# Tuning the volume per atom of W2Mo2Te7Se (Pm) through the biaxial strain in the (001) plane

It is to be determined at which biaxial strain in the (001) plane a volume per atom of 24.214 Å³ ± 0.030 Å³ is obtained for W2Mo2Te7Se (Pm). PBE+D3(BJ) calculations are run in VASP for this. Runs can be performed at the following settings only: -2, -1, 0, +1 and +2 %.

The search is started at 0 %, where 24.028 Å³ results.

It is known that stretching a crystal usually gives it more volume. With the current value too low, the search was therefore moved to +2 %, which gave 24.445 Å³.

The linear estimate from the last two runs is about +0.9 %. At +1 %, the closest setting available, 24.195 Å³ is obtained.

The result lies close enough to the target, and no further runs are needed. In total, three runs were made.